## Finding the right share of Sb replaced by As for a chosen maximum zone-centre vibration frequency in Li3Sb (I4/mmm)

We look for the share of Sb replaced by As that gives Li3Sb (I4/mmm) a maximum zone-centre vibration frequency of 404.97 cm⁻¹, within 3.00 cm⁻¹. Each run is an r2SCAN calculation in the unnamed code. Runs were possible at a fixed set of settings only. These were 0, 33.3, 66.7 and 100 %.

The first run is at 100 %. It gives 472.35 cm⁻¹. The search began at an extreme setting. The result came out too high. Only settings on one side can bring it down, so 33.3 % is next. The new value is 433.45 cm⁻¹. We keep going the same way, to 0 %. That gives 406.70 cm⁻¹. That meets the target of 404.97 cm⁻¹, so the search is over.